**Finding the pressure at which Ge (diamond) reaches a target Poisson's ratio**

The question is at which pressure the Poisson's ratio of Ge (diamond) reaches 0.2186, within 0.0010. This can be answered with calculations using PBEsol in Quantum ESPRESSO. Only the following settings can be run: 0, 0.5, 1 and 2 GPa.

A first run at 2 GPa comes out at 0.2329. At an end of the range, the first value was too high. There is nothing further out to try, so the search steps inward to 0.5 GPa, where the value is 0.2183. That is within tolerance of the target, so the search stops here. Interpolated between the calculated points, the setting for exactly 0.2186 is roughly 0.531 GPa.